We want to find the biaxial strain in the (0001) plane at which SiO2 (P3_121) has an electronic permittivity of 2.544, give or take 0.006. To do so, we run calculations with PBEsol in VASP 6.6.1. Only the following settings can be computed: -2.4, -1.2, 0, +1.2 and +2.4 %.

We begin at 0 %, which gives 2.481. This falls short of the target. One result alone cannot tell us the direction to go, so we try −1.2 % next and get 2.513. A linear estimate from the last two runs puts the target near −2.4 %. The nearest setting we can use is −2.4 %, and it yields 2.545. The target of 2.544 has now been reached closely enough, and the search finishes after three runs.